We seek the pressure at which the volume per atom of LaGa2BiO6 (P4/mmm) equals 11.742 Å³ to within 0.040 Å³. The calculations use PBE as implemented in VASP 6.6.1. Runs are limited to 0, 3, 6, 9 and 12 GPa, and no intermediate settings are available.

A first calculation is made at 0 GPa and gives 11.953 Å³. Physically, pressure lowers the volume per atom. As the value so far is too high, the next run was made with 3 GPa, which yields 11.754 Å³. The target value is thus reached within the tolerance, and the search ends at this point.